# Determination of the share of Ge replaced by Ti at which GeO2 (P3_121) attains a specified formation energy

The share of Ge replaced by Ti at which the formation energy of GeO2 (P3_121) reaches -3.143 eV/atom, within 0.070 eV/atom, is sought. It is determined by calculations with MACE-MPA-0 in MACE. Runs are limited to the following settings: 0, 33.3, 66.7 and 100 %.

The initial run is carried out at 66.7 % and gives -2.722 eV/atom.

The value is above the target, and the direction of change is not yet known, so 0 % is tried next. It gives -1.790 eV/atom.

A linear estimate from the last two results places the target near 97 %. The closest setting available is 100 %, which yields -3.176 eV/atom.

With this result inside the tolerance, the search is complete after three runs.

The runs described above are listed below in the order in which they were carried out.

```
share replaced (%)  formation energy (eV/atom)
66.7                                    -2.722
0                                       -1.790
100                                     -3.176
```